The biaxial strain in the (001) plane at which LiMnPO4 (Pnma) attains a chosen volume per atom

For LiMnPO4 (Pnma), we searched for the biaxial strain in the (001) plane that brings the volume per atom to 11.457 Å³, allowing a deviation of 0.040 Å³, using PBE as implemented in VASP 6.6.1. Runs are available at -2.4, -1.2, 0, +1.2 and +2.4 % and at no other settings.

At 0 %, the starting point, the result is 11.055 Å³. The value so far is too low. Since stretching a crystal usually gives it more volume, the next run moved to +2.4 %, which gave 11.441 Å³. With 11.441 Å³ at +2.4 %, the target of 11.457 Å³ is met. The search took two runs.